# On the pressure required for a given volume per atom of PbTiO3 (cubic perovskite)

At what pressure does the volume per atom of PbTiO3 (cubic perovskite) reach 12.18 Å³, to within 0.08 Å³? This question is addressed here by calculations with PBE in the unnamed code. The set of settings at which calculations were possible is limited to -2, -1, 0, 0.9, 4.5, 9, 15, 22.5 and 30 GPa.

Calculated at 30 GPa, the value is 10.96 Å³. At this stage the result is too low. It is known that pressure lowers the volume per atom, and the search therefore moves to 22.5 GPa. This setting gives 11.26 Å³. The value approached the target without reaching it, so the setting is taken further, to 15 GPa, where the result is 11.60 Å³. A straight line through the last two results reaches the target at about 2.21 GPa. The nearest available setting is 0.9 GPa, which gives 12.42 Å³. A linear estimate from the last two runs places the target near 5.03 GPa. The closest setting that can be used is 4.5 GPa, and there the value is 12.18 Å³. The target is thus reached within the tolerance, and the search ends here.